## A target substitution energy among barium-doped crystals

We search 13 barium-doped crystals for a substitution energy of 5.592 eV, within 0.200 eV, calculating one candidate at a time with r2SCAN in the unnamed plane-wave code.

For reference, the table lists the distance to the site's neighbours of each candidate, taken from earlier calculations.

\begin{tabular}{lrrr}
\hline
candidate & crystal structure & defect & mean distance to neighbours (Å) \\
\hline
ThSbTe & P4/nmm & Ba-doped, cell of 24 atoms & 3.4378 \\
SrGa2Te4 & Cccm & Ba-doped, cell of 28 atoms & 3.5926 \\
ThWB4 & Cmmm & Ba-doped, cell of 24 atoms & 2.9656 \\
LaYO3 & R32 & Ba-doped, cell of 30 atoms & 2.6946 \\
ThAu & Cmcm & Ba-doped, cell of 24 atoms & 3.3321 \\
La2Mg17 & R-3m & Ba-doped, cell of 38 atoms & 3.8507 \\
LaTaO4 & Cmc2\_1 & Ba-doped, cell of 24 atoms & 2.8097 \\
Sr4Sn2BiSbP4 & I4mm & Ba-doped, cell of 24 atoms & 3.2453 \\
SrTe & rock salt & Ba-doped, cell of 32 atoms & 3.4326 \\
SrHfO3 & I4/mcm & Ba-doped, cell of 40 atoms & 2.8280 \\
SrC2 & I4/mmm & Ba-doped, cell of 24 atoms & 3.0158 \\
Ac3In & P6\_3/mmc & Ba-doped, cell of 24 atoms & 3.8460 \\
Y2O3 & P-3m1 & Ba-doped, cell of 45 atoms & 2.6306 \\
\hline
\end{tabular}

Since earlier results for barium-doped crystals show that a larger distance to the site's neighbours mostly comes with a lower substitution energy, we choose the next candidate with this in mind.

We start with Ba-doped ThSbTe and obtain a substitution energy of -0.932 eV. As this falls short, the next choice is Ba-doped Y2O3, whose distance to the site's neighbours of 2.6306 Å is smaller, and its result is 5.670 eV. We have therefore found the crystal in question and can stop here.